## Matching a required density within crystals that contain germanium

For 11 crystals that contain germanium, the density is computed one by one with MACE-MPA-0 using MACE, until a value of 5.103 g/cm³ within 0.100 g/cm³ is found. Each candidate is listed with its mean atomic mass, which is known beforehand.

| candidate | structure | mean atomic mass (u) |
|---|---|---|
| SiGeC | Imm2 | 38 |
| GeP2Se4 | I-4m2 | 64 |
| Sc2Zn4FeGe2 | I4/mmm | 61 |
| SiGe4Sn3 | R3 | 84 |
| Al2Ni9Ge | P4/mmm | 55 |
| Na2Ga2Si3GeO12 | P1 | 27 |
| SiGe3Sn2 | P3m1 | 81 |
| Ge3Sn5 | P-43m | 101 |
| ZrGeO4 | Cmmm | 38 |
| Si4GeSnO12 | C222 | 28 |
| Ge2Sn5Pb3 | R3m | 136 |

For crystals that contain germanium, a higher density has mostly been found together with a higher mean atomic mass in earlier results, and candidates are chosen on this basis. The first candidate is Ge3Sn5, and its density comes out as 5.535 g/cm³. Too high a value calls for a lower mean atomic mass, and SiGe4Sn3, with 84 u, is calculated next, yielding 5.560 g/cm³. With SiGe4Sn3, the distance to the target increases, so the mean atomic mass cannot be the only relevant quantity. The search is carried on. As the value lies above the target, GeP2Se4 is selected, having a lower mean atomic mass of 64 u. It gives 4.896 g/cm³. As the value lies below the target, SiGe3Sn2 is selected, having a higher mean atomic mass of 81 u. It gives 5.062 g/cm³. The search is ended here, since this crystal is the one sought. It was found after four runs.